# Reaching a chosen density in W6Mo (Fmmm) by adjusting the biaxial strain in the (010) plane

For W6Mo (Fmmm), the biaxial strain in the (010) plane giving a density of 18.4 g/cm³ within 0.1 g/cm³ is sought through PBEsol calculations in VASP. We considered exclusively the values -2, -1, 0, +1 and +2 %.

Initially, at +1 %, the value is 17.9 g/cm³. Physical reasoning sets the next step: stretching a crystal usually lowers its density. As the value is too low, the search continues at 0 % and obtains 18.1 g/cm³. The last step went the right way but not far enough, so -1 % is next. It gives 18.4 g/cm³. Agreement with the target of 18.4 g/cm³ is within the tolerance, which concludes the search after three runs.